I want to know at which biaxial strain in the (010) plane the volume per atom of Ga2AsP (Cm) reaches 23.0 Å³, within 0.1 Å³. I answer this with PET-OMat-S calculations in UPET 0.3.1. The available runs cover 0, +1, +2 and +3 % and nothing in between.

My first calculation is at 0 %. It gives 22.3 Å³. At this point the value was too low, and it is known that stretching a crystal usually gives it more volume. Following that, I tried +2 %, which gave 23.0 Å³. This lies close enough to the target of 23.0 Å³, and I stopped after two runs.